Among 12 crystals that contain bismuth I want to find one with a maximum zone-centre phonon frequency without LO shift of 203.4 cm⁻¹, within 10.0 cm⁻¹. The maximum zone-centre phonon frequency without LO shift is computed with PET-MAD-S 1.6+D3(BJ) in UPET for one candidate after another.

Earlier calculations give me the bulk modulus for each candidate, as follows.

```
candidate,structure,bulk modulus (GPa)
BiSb3Te4Se2,Cm,28.2
Bi2Sb2Te5Se,Cm,28.6
AlGa3Bi2As2,Cm,54.3
BiTeF,P6_3mc,31.2
BiSbI6,P312,10.9
BiSb3Te4S2,Cm,31.9
TaNbBi2,Imm2,124.7
BiSbI6,R3,11.5
Bi3SbTe3Se3,R3m,33.5
TaBiF8,Cmmm,54.1
LiBiF4,R-3m,52.0
BiSbSe3,Cm,35.8
```

For crystals that contain bismuth, I know from earlier results that the maximum zone-centre phonon frequency without LO shift mostly rises with the bulk modulus. Where I need a higher maximum zone-centre phonon frequency without LO shift, I pick a candidate whose bulk modulus is higher. Starting with BiSbI6 (R3), I get 154.0 cm⁻¹. Too low, then. I move to BiSb3Te4Se2, whose bulk modulus is higher at 28.2 GPa, and get 179.2 cm⁻¹. A linear estimate from the last two runs gives a bulk modulus of about 44.2 GPa. The closest candidate still available is LiBiF4, at 52.0 GPa, and it comes out at 465.4 cm⁻¹. A straight line through the last two results puts the target at a bulk modulus of about 30.2 GPa. Of the crystals left, BiTeF comes nearest, at 31.2 GPa, and it gives 211.5 cm⁻¹. This is near enough to 203.4 cm⁻¹, and I take this crystal as the one sought.